Task: find the biaxial strain in the (001) plane that brings the maximum zone-centre phonon frequency without LO shift of Pt3W (I4/mmm) to 198.8 cm⁻¹. The result may deviate by 1.0 cm⁻¹. We compute with PBE in the unnamed code. The search is limited to the settings -2.25, -1.5, -0.75 and 0 %.

We start at -0.75 %. The result is 182.5 cm⁻¹. The result falls short of the target. We need a second point to see the trend. At -2.25 %, the value is 198.6 cm⁻¹. The target of 198.8 cm⁻¹ is met within the tolerance. The search stops here.